### Search over strain along [010] under uniaxial stress for a target volume per atom of Ru2SiGe (P2_1)

The task was to determine at which strain along [010] under uniaxial stress Ru2SiGe (P2_1) has a volume per atom of 13.90 Å³ to within 0.01 Å³. I answered it with PET-OMat-S runs in UPET 0.3.1. Calculations can be carried out at -1.5, -0.75, 0, +0.75 and +1.5 % and at no other setting.

At 0 %, the first result was 13.95 Å³. So far the result is too high. It is known that stretching a crystal usually gives it more volume. On that basis I continued with -0.75 %, which gave 13.93 Å³. A straight line through the last two runs reaches the target at about -1.88 %. The nearest available setting is -1.5 %, which gave 13.90 Å³. The result lies within the tolerance of the target, so no further runs are needed.